Task: find which of 10 crystals of space group P3m1 has a maximum zone-centre phonon frequency without LO shift of 735 cm⁻¹, within 20 cm⁻¹. The maximum zone-centre phonon frequency without LO shift is calculated for one candidate at a time with SevenNet-0 in SevenNet.

Earlier calculations give the mean nearest-neighbour distance of each candidate:

```
candidate	mean nearest-neighbour distance (Å)
Cd6SeS5	2.5814
MgMnO2	2.0320
Zn3HgO4	2.0286
Al2Ga3InN6	1.9509
CsLiSO	2.2039
LaScO3	2.1928
PtRhRu2	2.6870
Co3NiSiGe	2.3441
Mg3HgSe2S2	2.5220
Ni4Cu5Sn3	2.5632
```

In earlier results on crystals of space group P3m1, mean nearest-neighbour distances and maximum zone-centre phonon frequencies without LO shift mostly move in opposite directions, a larger mean nearest-neighbour distance going with a lower maximum zone-centre phonon frequency without LO shift. The search relies on this.

The search starts with LaScO3, whose maximum zone-centre phonon frequency without LO shift comes out as 589 cm⁻¹. To raise the result, Zn3HgO4 is tried, with a smaller mean nearest-neighbour distance of 2.0286 Å. It gives 533 cm⁻¹. The result for Zn3HgO4 moved away from the target, against the rule of thumb, so mean nearest-neighbour distance is not all that counts. The search continues. Next, with a smaller mean nearest-neighbour distance: Al2Ga3InN6 (1.9509 Å), giving 738 cm⁻¹. This is the crystal being looked for. The search ends after three runs.